## The electron affinity across single layers that contain selenium and the search for a chosen value

Which of 11 single layers that contain selenium reaches an electron affinity of 4.60 eV, within 0.08 eV? To answer this, the electron affinity is calculated with HSE06@PBE in GPAW, one candidate after another. Structural relaxation had been performed earlier with PBE, and the resulting crystal structures were used as they were.

Earlier calculations have already provided the band gap for every candidate, and these values are collected below.

| candidate | band gap (eV) |
|---|---|
| Al6Se5S | 2.8 |
| SiGeSn2Se4S4 | 1.0 |
| HfSe2 | 1.4 |
| GaGeBiSe4 | 1.0 |
| Ga3TeSe2 | 2.4 |
| Bi3SbSe6 | 1.2 |
| SiGeSn2Se2S6 | 1.2 |
| GeSnSe4 | 0.8 |
| Pt3Se4S2 | 2.1 |
| In3Se2S | 2.2 |
| GeBiSbTe3Se | 1.1 |

Among single layers that contain selenium, a larger band gap has mostly gone together with a smaller electron affinity in earlier results, which provides a guide for the search.

The search begins with Pt3Se4S2, whose electron affinity comes out as 4.27 eV. Because the value is below the target, HfSe2 is tried next, since its band gap of 1.4 eV is smaller. It returns 4.58 eV. The search therefore ends with this crystal, which matches the target of 4.60 eV after two runs.